Among 11 crystals of space group P4/mmm, I'm looking for one whose elastic constant C13 comes to 43.09 GPa, within 4.00 GPa. Method: PET-MAD-S 1.6 in UPET, one candidate per run. Earlier calculations give the formation energy of every candidate, listed below.

| candidate | formation energy (eV/atom) |
|---|---|
| RbWAs2F | −0.59 |
| ZrVCN | −1.00 |
| NbMoN2 | −0.63 |
| Hg3PtTeSe3 | 0.01 |
| ScH2F | −1.53 |
| LaH2F | −1.63 |
| Ge2TeSe | −0.04 |
| YH2F | −1.65 |
| K2CaIN | −0.74 |
| Cs5ICl4 | −2.09 |
| GeSnTeS | −0.07 |

Among crystals of space group P4/mmm, a higher formation energy has mostly gone with a higher elastic constant C13 in earlier results, so the search uses that as a guide.

Starting with Cs5ICl4, the calculated elastic constant C13 is 5.02 GPa.

The result is below the target, so the next candidate should have a higher formation energy. LaH2F has −1.63 eV/atom and comes out at −9.26 GPa.

With LaH2F, the result moved off target despite its formation energy. The search goes on. A result below the target calls for a crystal with a higher formation energy. The next candidate, K2CaIN (−0.74 eV/atom), gives 14.26 GPa.

Too low. Going to a higher formation energy, I picked GeSnTeS (−0.07 eV/atom), which gives 9.04 GPa.

Against the rule of thumb, GeSnTeS moved away from the target. Formation energy is a guide, not the whole story. As the result is below the target, the next candidate should have a higher formation energy. Hg3PtTeSe3, at 0.01 eV/atom, comes out at 44.84 GPa.

That is the one. Finished after five runs.